## Finding, among crystals of four elements, a crystal that meets a required mean nearest-neighbour distance

Among 13 crystals of four elements, we look for one whose mean nearest-neighbour distance comes to 2.183 Å within 0.020 Å, calculating the mean nearest-neighbour distance with PET-OMat-S in UPET for one candidate after another.

The mean atomic mass is already known for every candidate and is listed in the table below.

\begin{tabular}{lrr}
\hline
candidate & structure & mean atomic mass (u) \\
\hline
Si10GeSn8C & P1 & 65.76 \\
CdSn2Pb3Te6 & Cmmm & 144.75 \\
ScAlGa2N4 & P-42m & 33.43 \\
Sc2AlInN4 & Pmm2 & 35.97 \\
Ti3Nb2C2N3 & Imm2 & 39.55 \\
HfNb5CN5 & P4mm & 60.42 \\
MgCo4NiO8 & F-43m & 31.91 \\
Ni4CuSn2Sb & I4/mmm & 82.19 \\
SrLi2CdH6 & P4/mmm & 22.00 \\
VAlHN2 & P-6m2 & 21.39 \\
Ga10As4PN5 & Pm & 54.90 \\
Hf3Ti2MoN6 & Pm & 67.60 \\
KGdCr2O6 & P4/mmm & 39.63 \\
\hline
\end{tabular}

In earlier results for crystals of four elements, the mean atomic mass and the mean nearest-neighbour distance have mostly risen together, so that a higher mean atomic mass points to a larger mean nearest-neighbour distance. This serves as a guide for the search.

1. The first candidate is Ti3Nb2C2N3, whose mean nearest-neighbour distance comes out as 2.155 Å.
2. Since the result falls short of the target, we turn to a higher mean atomic mass and take KGdCr2O6, with 39.63 u, which gives 2.064 Å.
3. Contrary to the rule of thumb, KGdCr2O6 takes the result further from the target, which shows that the mean atomic mass is not the only factor at work. We continue the search all the same. Being too low, this points towards a higher mean atomic mass. The candidate Ga10As4PN5, with a mean atomic mass of 54.90 u, gives 2.134 Å.
4. On a linear estimate from the last two results, the target corresponds to a mean atomic mass of roughly 65.59 u. The closest remaining candidate is Si10GeSn8C, at 65.76 u, which yields 2.375 Å.
5. A straight line through the last two results puts the target at a mean atomic mass of about 57.11 u. Of the candidates left, HfNb5CN5 comes nearest, with 60.42 u, and it gives 2.186 Å.

That agrees with 2.183 Å within the tolerance, so this crystal is the one we were looking for.